The target is a density of 4.43 g/cm³ for VAl (WC type), with a tolerance of 0.01 g/cm³. The setting varied is biaxial strain in the (0001) plane. Each run is a PBE calculation in Quantum ESPRESSO. Calculations can be run at -0.75, 0, +0.75 and +1.5 % and at no other settings.

Starting at +1.5 % gives a value of 4.36 g/cm³. The value so far is too low. It is known that stretching a crystal usually lowers its density. The next setting is therefore 0 %. It gives 4.46 g/cm³. The last two points, joined by a straight line, meet the target at about +0.45 %. The closest setting on offer is +0.75 %. There the value is 4.41 g/cm³. The search ends without a match. The target of 4.43 g/cm³ falls between the results for the neighbouring settings 0 % and +0.75 %. Neither result is within the tolerance. The best is +0.75 %, with 4.41 g/cm³. A straight line between them would reach the target at about +0.45 %.

Each run from the text above appears in the following table. Rows follow the order of the runs.

```
strain (%)  density (g/cm³)
1.5                    4.36
0                      4.46
0.75                   4.41
```